The mean nearest-neighbour distance of Ca4CI4 (I4/mmm) depends on the pressure. Which pressure gives 2.86 Å, within 0.01 Å? r2SCAN calculations in GPAW are used to find out. Runs are available only at 0, 1.5, 3 and 4.5 GPa.

First run: 0 GPa, giving 2.95 Å.

Current value: too high. It is known that pressure usually brings the atoms closer together. That points to 1.5 GPa, which gives 2.91 Å.

A straight line through the last two runs reaches the target at about 3.4 GPa. The nearest setting available is 3 GPa. It gives 2.88 Å.

The last two runs, joined by a straight line, point to about 4.0 GPa. The closest available setting is 4.5 GPa, which gives 2.86 Å.

This is within the tolerance. The search ends.